For TiMoTe4 (C2/m), I want the strain along [010] under uniaxial stress that puts the density at 6.91 g/cm³, within 0.01 g/cm³. The runs use rev-vdW-DF2 in VASP 6.6.1. Only the settings -2, -1, 0, +1 and +2 % can be calculated here.

The first run, at 0 %, gives 6.98 g/cm³. Because stretching a crystal usually lowers its density and the current value is too high, the next setting to try is +1 %. It gives 6.94 g/cm³. The last two runs, joined by a straight line, point to about +1.8 %. I take +2 % as the nearest setting and obtain 6.91 g/cm³. This is within the tolerance, so I stopped after three runs.